# Worked example: searching crystals that contain silicon for a target volume per atom

The task: among 11 crystals that contain silicon, find one with a volume per atom of 19.0 Å³, give or take 0.6 Å³. Each candidate is calculated separately with r2SCAN, using VASP.

We already know the mean atomic mass of every candidate, as listed below.

| candidate | mean atomic mass (u) |
|---|---|
| Si3Ge (Cu3Au type) | 39.22 |
| SiC3 (R3m) | 16.03 |
| Si2Sn (P3m1) | 58.29 |
| SiC (Cm) | 20.05 |
| FeSi (zinc blende) | 41.97 |
| W3Si (Im-3m) | 144.90 |
| Si3N4 (P-43m) | 20.04 |
| SiGe5 (P3m1) | 65.21 |
| SiC5 (P3m1) | 14.69 |
| VSi (CsCl type) | 39.51 |
| SiGe2 (P3m1) | 57.78 |

This trend holds for crystals that contain silicon in earlier results: a higher mean atomic mass mostly comes with a larger volume per atom. It helps us decide which candidate to try.

Starting with SiC, we get 10.3 Å³.

This is too low, so a crystal with a higher mean atomic mass is chosen next: SiGe5, with a mean atomic mass of 65.21 u. It gives 22.3 Å³.

A linear estimate from the last two results suggests a mean atomic mass of roughly 52.79 u. We take SiGe2, whose mean atomic mass of 57.78 u is nearest, and get 21.8 Å³.

Since the result exceeds the target, the next candidate has a lower mean atomic mass. This is FeSi (41.97 u), which gives 18.9 Å³.

That matches the target of 19.0 Å³, so the search ends with this crystal.